This search looks for the strain along [11-20] under uniaxial stress that gives CaCdGeP2 (P6_3mc) a transverse strain of 0.28 %, with a tolerance of 0.07 %. All runs use PBEsol in the unnamed code. The available settings are limited to -2, -1, +1 and +2 %.

The run at +1 % comes first and gives −0.39 %. It is known that a crystal that is stretched in one direction usually shrinks across it. The value so far being too low, −2 % was chosen next and gave 0.61 %. By a straight line through the two latest values, the target lies at about −1.0 %. At −1 %, the nearest setting, the result is 0.30 %. This meets the target of 0.28 % within the tolerance, and the search stops after three runs.